For HgTe (zinc blende), the share of Hg replaced by Be is sought at which the Poisson's ratio comes to 0.3292, with a tolerance of 0.0060. Each run is a PBEsol calculation in VASP. Calculations are available only at 0, 25, 75 and 100 %.

At 0 %, the starting point, the value is 0.3493. A value that is too high at the extreme setting of the range leaves only one direction open. The search continued with 75 % and obtained 0.2815. A straight line through the previous two results crosses the target at about 22 %. Taking the nearest available setting, 25 %, yields 0.3307. With this result inside the tolerance, the search is complete.